This search looks for the biaxial strain in the (0001) plane that brings the maximum zone-centre phonon frequency without LO shift of Si (R-3) to 470.83 cm⁻¹, with a tolerance of 1.00 cm⁻¹, using PBEsol calculations run in VASP. The calculations are restricted to the following settings: -1, -0.5, 0, +0.5 and +1 %.

We begin at 0 %, which yields 482.33 cm⁻¹. That result is too high. To see which direction lowers it, a second run is made at +1 %, giving 471.52 cm⁻¹. This lies within the tolerance, which completes the search.